I want the pressure at which the minimum direct gap of ZnSnO2 (P4mm) reaches 1.53 eV, within 0.02 eV. I calculate it with PBE+D3(BJ) in GPAW 26.7.0. Runs are possible at 0, 1, 2 and 4 GPa only.

Starting point 0 GPa. Result: 1.78 eV. I started at one end of the available settings and the value was too high. Every remaining setting lies on one side. With 1 GPa the value is 1.64 eV.

The last two points, joined by a straight line, put the target near 1.8 GPa. Closest available: 2 GPa. It gives 1.52 eV. That meets the target of 1.53 eV, and I end the search.